Adjustment of the biaxial strain in the (001) plane for a chosen density of TiAl2 (Cmmm)

To find the biaxial strain in the (001) plane that gives TiAl2 (Cmmm) a density of 3.55 g/cm³ within 0.01 g/cm³, I ran a series of PBEsol calculations with VASP. Only a fixed set of settings could be run, namely -1.5, -0.75, 0, +0.75 and +1.5 %.

At −1.5 %, the first calculation yielded 3.69 g/cm³.
The last result was too high, and because stretching a crystal usually lowers its density, the following run used 0 %. It returned 3.62 g/cm³.
A straight line through the last two runs reaches the target at about +1.50 %. The nearest available setting is +1.5 %, and it gave 3.55 g/cm³.
This falls within the tolerance, and the search was complete.